**Screening crystals of space group P3m1 for a target minimum optical phonon frequency**

The question addressed here is which of 9 crystals of space group P3m1 has a minimum optical phonon frequency of 28.57 cm⁻¹, within 3.00 cm⁻¹. The minimum optical phonon frequency is calculated with PBEsol in the unnamed code, one candidate at a time.

Earlier calculations provide the bulk modulus for each candidate, as given in the following table.

```
candidate     bulk modulus (GPa)
ZnHgS2                        67
Cd2HgS3                       61
Si7Ge5                        83
Zn3HgSe2S2                    66
TaV2CN2                      331
GaAuPdSb                     112
Zn3Hg3Te4Se2                  47
AlGa5As2P4                    73
TaSi3C4                      215
```

In earlier results for crystals of space group P3m1, the bulk modulus and the minimum optical phonon frequency mostly rise together: a higher bulk modulus goes with a higher minimum optical phonon frequency. This is used to select candidates. The first candidate is Zn3Hg3Te4Se2, whose minimum optical phonon frequency comes out as 16.53 cm⁻¹. This is too low, so a crystal with a higher bulk modulus is taken next: AlGa5As2P4, whose bulk modulus is 73 GPa. It gives 41.28 cm⁻¹. A straight line through the last two results puts the target at a bulk modulus of about 60 GPa. Of the remaining candidates, Cd2HgS3 comes nearest (61 GPa), and it gives 27.22 cm⁻¹. The result matches the target of 28.57 cm⁻¹, so this is the crystal that was looked for.